Sought: the pressure at which the mean nearest-neighbour distance of BaNaTiBiO6 (F-43m) reaches 2.175 Å, within 0.003 Å. This is answered by calculations with PBE in GPAW. The available settings are limited to 0, 3, 6 and 12 GPa.

A first run at 6 GPa gives 2.147 Å. The value so far is too low. Since pressure usually brings the atoms closer together, 0 GPa was run next. It gave 2.176 Å.

The target of 2.175 Å is met within the tolerance. The search is complete after two runs. For exactly 2.175 Å, interpolation gives about 0.21 GPa.